**Dependence of the strain normal to the plane of WS2 (P6_3/mmc) on biaxial strain in the (0001) plane**

At which biaxial strain in the (0001) plane does WS2 (P6_3/mmc) attain a strain normal to the plane of -0.3 %, to within 0.1 %? This was determined from PBE+D3(BJ) calculations performed with the unnamed code. Calculations are available only at the following settings: -2, -1, +1 and +2 %.

The first setting, -2 %, gives a value of 0.7 %. Because a crystal that is stretched in a plane usually gets thinner across it, a value that is too high indicates on which side the target lies. The next run was therefore made at +1 % and yielded -0.3 %. The target is thus met at +1 %, where the calculation gives -0.3 %.